Finding the biaxial strain in the (010) plane at which WMo (Cmmm) reaches a target density

Target: a density of 13.99 g/cm³ for WMo (Cmmm), with a tolerance of 0.03 g/cm³. We vary the biaxial strain in the (010) plane and calculate each case with EAM in LAMMPS. Only 0, +1.5, +3 and +4.5 % are possible settings for a run here.

Run one, at 0 %: 14.66 g/cm³.

The current value is too high, and stretching a crystal usually lowers its density. So the next run uses +1.5 %. The result is 14.41 g/cm³.

A straight line through the last two runs reaches the target at about +4.0 %. The nearest available setting is +4.5 %, and it gives 13.97 g/cm³.

The result matches 13.99 g/cm³ within the tolerance, which ends the search after three runs.